### Looking through indium vacancies for a given defect formation energy

Using PBEsol in VASP, we calculate the defect formation energy of 9 indium vacancies one by one until a value of 4.04 eV, within 0.20 eV, is found. The following table gives the outward shift of the neighbours for each candidate. All values come from earlier calculations.

| candidate | crystal structure | defect | mean outward shift of neighbours (Å) |
|---|---|---|---|
| InAgS2 | I-42d | In vacancy, cell of 31 atoms | -0.133 |
| AlInCdO4 | R3m | In vacancy, cell of 27 atoms | 0.199 |
| TaNbIn2N4 | P-6m2 | In vacancy, cell of 31 atoms | 0.115 |
| In7Pt3 | Im-3m | In vacancy (7-fold site), cell of 39 atoms | -0.090 |
| AlInAs2 | P-4m2 | In vacancy, cell of 31 atoms | -0.323 |
| Sc3InN4 | Cmmm | In vacancy, cell of 31 atoms | 0.088 |
| Y3InN4 | Cmmm | In vacancy, cell of 31 atoms | 0.164 |
| Sc2InN3 | P2_1/m | In vacancy, cell of 23 atoms | 0.092 |
| InBP2 | R3m | In vacancy, cell of 27 atoms | -0.413 |

For indium vacancies, earlier results indicate that the defect formation energy is mostly higher where the outward shift of the neighbours is larger. The choice of candidates follows this trend.

1. Starting with the In vacancy in Y3InN4, we obtain a defect formation energy of 5.14 eV.
2. Too high. Following the rule of thumb, we move to a smaller outward shift of the neighbours and calculate the In vacancy in Sc3InN4 (0.088 Å), which gives 4.87 eV.
3. If the value changed linearly with the outward shift of the neighbours, the target would lie at about -0.146 Å. Of the candidates still open, the In vacancy in InAgS2 (-0.133 Å) is the closest, and it gives 4.00 eV.

This crystal therefore meets the target of 4.04 eV within the tolerance, and the search ends after three runs.